**Identifying one of the crystals of space group P3m1 with a specified c-axis lattice thermal conductivity at 300 K**

Among 12 crystals of space group P3m1, a crystal with a c-axis lattice thermal conductivity at 300 K of 37 W/(m K) is sought, within a tolerance of 1 W/(m K). Each candidate is calculated in turn, with PBEsol in the unnamed plane-wave code. From previous calculations, the following values of the Debye temperature are known for the candidates.

```
candidate     elastic Debye temperature (K)
AlGaSbP                                 336
ZnCd3Te2Se2                             183
Ga3InSb2As2                             260
Ga4In2Sb3As3                            254
Pb3TeSeS                                204
Al6SbAs3P2                              386
Zn5CdSe2S4                              294
AlGaIn4N6                               436
Ga2InSbAs2                              259
Hg6Te3Se2S                              138
AlIn5As3P3                              283
Ga6SbP5                                 365
```

Among crystals of space group P3m1, a higher Debye temperature has in earlier results mostly gone with a higher c-axis lattice thermal conductivity at 300 K, and the selection is made accordingly.

1. Starting with AlGaSbP, the result was 20 W/(m K).
2. Too low. Following the rule of thumb, Al6SbAs3P2 was chosen next for its higher Debye temperature of 386 K, and it gave 12 W/(m K).
3. For Al6SbAs3P2, the result moved in the wrong direction. This shows that the Debye temperature is not all that matters. The search continues with the remaining candidates. As the value is too low, the search moved to a higher Debye temperature, choosing AlGaIn4N6 (436 K). The calculation gave 37 W/(m K).

This identifies the crystal in question, and no further candidates were examined.